# Dependence of the density of MoN (P6_3/mmc) on biaxial strain in the (0001) plane

The biaxial strain in the (0001) plane is varied until the calculated density of MoN (P6_3/mmc) comes within 0.03 g/cm³ of 9.49 g/cm³. All runs use PBEsol in GPAW. Calculations can be carried out only at the following settings: -2, -1, 0, +1 and +2 %.

Starting at 0 %, the calculation gives 9.33 g/cm³. At this stage the result was too low. It is known that stretching a crystal usually lowers its density. Accordingly, the search moved to -1 %, where the calculated value was 9.47 g/cm³. This satisfies the tolerance. In total the search comprised two runs.